The aim was to find the biaxial strain in its plane at which Sb2Te2Se (single layer) attained a band gap of 0.36 eV within 0.02 eV. Calculations were performed with r2SCAN in the unnamed code. Only the settings 0, +1.2, +2.4 and +4.8 % were available for the calculations.

The first run, at 0 %, gave 0.85 eV. With the first result too high at an end of the available range, all remaining candidates lay on a single side. +2.4 % was tried next and gave 0.59 eV. A linear estimate from the last two runs placed the target near +4.5 %. The run at +4.8 %, the closest available setting, yielded 0.36 eV. This value fell within the tolerance, so the search was concluded after three runs.

Each run reported above appears in the table below, listed in the order in which it was made.

```
strain (%)  band gap (eV)
0                    0.85
2.4                  0.59
4.8                  0.36
```